Goal: the biaxial strain in the (001) plane where GaAs (zinc blende)'s band gap comes to 0.28 eV, within 0.01 eV. Calculations are done with PBE in VASP. We can run the calculation at -3, -2, -1 and 0 % only.

The first run is at 0 %. It gives 0.15 eV.

The first value was too low, and it came from an end setting. Only one direction is open. The next run uses -1 % and gives 0.20 eV.

A straight line through the last two runs reaches the target at about -2.6 %. The nearest available setting is -3 %. It gives 0.28 eV.

This is within the tolerance. The search ends.